### Biaxial strain in the (0001) plane as a means of setting the minimum direct gap of Ge3N4 (P6_3/m)

For Ge3N4 (P6_3/m), the biaxial strain in the (0001) plane is sought that yields a minimum direct gap of 3.6 eV, with a tolerance of 0.1 eV. Answers are obtained from PBE0@PBE calculations carried out with GPAW 26.7.0. The crystal structures entering these calculations had been optimized with PBE. Runs could be performed exclusively at -1, 0, +1 and +2 %, and no intermediate settings were considered.

The search starts at 0 % and returns 3.9 eV. The result exceeds the target. As the direction of the dependence is not yet known, a further run at +2 % is performed, yielding 3.4 eV. A linear estimate based on the last two runs places the target near +1.2 %. The closest available setting is +1 %, which yields 3.6 eV. This falls within the tolerance, and the search is accordingly concluded.